A wanted effective hole mass for Zr3HfO8 (Pm), reached by changing the biaxial strain in the (001) plane

The effective hole mass of Zr3HfO8 (Pm) should reach 1.9 mₑ within 0.1 mₑ. The biaxial strain in the (001) plane is varied to find the point. Method: PBEsol, program: VASP 6.6.1. Calculations can be done for -2.4, -1.2, 0, +1.2 and +2.4 % and for no other settings.

At +2.4 %, the first calculation gives 3.2 mₑ.

An extreme setting was used for the first run. The value it gave was too high. The search can only move one way from there. +1.2 % came next. It gave 2.6 mₑ.

Drawing a straight line through the two latest runs points to about -0.2 %. So the next run is at 0 %, which gives 2.3 mₑ.

A straight line through the last two runs reaches the target at about -1.6 %. The nearest available setting is -1.2 %. It gives 2.1 mₑ.

By a straight line through the last two results, the target lies near -2.4 %. -2.4 % is the closest setting available. It yields 1.9 mₑ.

This lies within the tolerance. The search ends.